### Which pressure gives Pt2Si (I4/mmm) the right density

The question here is at which pressure the density of Pt2Si (I4/mmm) reaches 15.392 g/cm³, within 0.060 g/cm³. We'll answer it with r2SCAN calculations in VASP 6.6.1. The runs are limited to 0, 2.5, 5 and 10 GPa, with nothing in between.

First try: 0 GPa, which gives 14.953 g/cm³.

We know that pressure raises the density. With the current value too low, the sensible next step is 5 GPa, and that gives 15.271 g/cm³.

The last step helped but fell short. Going on to 10 GPa, we get 15.565 g/cm³.

We end up between 5 GPa and 10 GPa, two adjacent settings whose results straddle 15.392 g/cm³. Neither is close enough. If we pick the nearer, that's 5 GPa at 15.271 g/cm³, and a straight line between the two results crosses the target at around 7.1 GPa.